The aim is to find the share of Co replaced by Pt at which the lattice parameter c of TaCo6W (P-6m2) reaches 4.109 Å, within 0.004 Å. Calculations with PBEsol in VASP are used to answer this. Calculations are available only at the settings 0, 5.56, 8.33 and 16.67 %.

The initial run is made at 0 % and gives 4.066 Å. The result of the first run, made at an end of the range, is too low. Only settings on one side are left, and 8.33 % comes next, giving 4.110 Å. This is close enough to the target of 4.109 Å, and the search stops. Between the runs, an interpolated estimate gives about 8.14 % as the setting for exactly 4.109 Å.